Among 10 crystals that contain niobium, we seek a volume per atom of 10.526 Å³, within 0.300 Å³. Each trial is one PBE calculation in VASP.

The mean atomic mass of each candidate is already known:

```
candidate        structure  mean atomic mass (u)
ZrTiNbO6              P3m1                  36.4
LiNbO3                P4mm                  29.6
ZrNbO4              P4/mmm                  41.4
HfNb3Si3Ge              Pm                  76.8
Nb3Si                  I-4                  76.7
Ba2LaNbS6             C2/m                  69.9
SrMgNb2Pb2O9         P-3m1                  57.1
KLi2Ta2Nb2AgO12         R3                  45.0
Nb6Ni16Si7           Fm-3m                  58.4
HfNbGe2O8            I-4m2                  45.4
```

Use the trend found earlier for crystals that contain niobium: a higher mean atomic mass mostly means a larger volume per atom.

We start with HfNbGe2O8: 11.764 Å³.

The result is above the target, so we move to a lower mean atomic mass and take KLi2Ta2Nb2AgO12, at 45.0 u. Result: 12.414 Å³.

The value for KLi2Ta2Nb2AgO12 is further off than before, against the rule of thumb. Mean atomic mass is not all that matters, and the search continues. Since the value is too high, ZrTiNbO6 follows, its mean atomic mass being lower at 36.4 u. It yields 10.399 Å³.

This is the crystal sought, found after three runs.